Search over share of In replaced by Al for a set Debye temperature of In4Sb3As (P-43m)

The question is which share of In replaced by Al brings the Debye temperature of In4Sb3As (P-43m) to 278.1 K, within 5.0 K. Calculations with MACE-MPA-0 in MACE 0.3.16 answer it. The available settings are 0, 25, 50, 75 and 100 %. No others can be run.

The search starts at 75 %. The result is 247.8 K. Too low. A probe at 50 % is needed to find the direction. It yields 222.6 K.

Wrong direction. The next setting, 100 %, lies on the other side. It yields 280.6 K. This is within the tolerance. The search ends. An interpolation between the runs places an exact 278.1 K at about 98.1 %.